The question was which of 11 crystals that contain carbon came to a minimum direct gap of 0.600 eV, within 0.080 eV. Candidates were calculated one after the other with optB88-vdW in VASP 6.6.1. Before these runs, the structures had been relaxed using r2SCAN+D3(BJ).

Listed below is the mean atomic mass of each candidate, known in advance.

| candidate | mean atomic mass (u) |
|---|---|
| TeH3C4 (P2_1/c) | 22 |
| H3C3S (P2_1/c) | 10 |
| H2Se6C7 (P-1) | 37 |
| H2C3S2 (P2_1/c) | 15 |
| TeH2C6S2I2 (P-1) | 40 |
| H3C4S2NO (P-1) | 13 |
| H3C4O (P2_1/c) | 8 |
| SeC2S2N2 (Pnma) | 28 |
| SnH9C3Br (P2_1/m) | 17 |
| H3Se2C4NO (P-1) | 22 |
| H3C4S (P2_1/c) | 10 |

The next candidate was chosen using earlier results for crystals that contain carbon, in which a higher mean atomic mass mostly came with a smaller minimum direct gap. First candidate: SeC2S2N2. Its minimum direct gap came out as 2.299 eV. Too high, so a crystal with a higher mean atomic mass was taken next: TeH2C6S2I2 (mean atomic mass 40 u). It gave 0.576 eV. That matched the target of 0.600 eV within the tolerance, and the search among crystals stopped here.